Finding the biaxial strain in the (100) plane at which CoSbS (Pmn2_1) reaches a wanted volume per atom

Using UPET 0.3.1 with PET-OMat-S, we search for the biaxial strain in the (100) plane at which the volume per atom of CoSbS (Pmn2_1) equals 17.065 Å³, allowing 0.040 Å³. Runs can be performed at -3, -2, -1 and 0 %, but not at any intermediate setting.

Starting at -2 %, we obtain 16.769 Å³. The value we have is too low, and stretching a crystal usually gives it more volume. This places the next run at 0 %, which returns 17.202 Å³. Fitting a straight line to the last two runs gives about -0.6 %. Running at -1 %, the nearest setting, yields 16.981 Å³. We close the search with -1 % as the best setting, at 16.981 Å³, though it is outside the tolerance. The target of 17.065 Å³ lies between the results for the neighbours -1 % and 0 %, and a straight line between them meets it at about -0.6 %.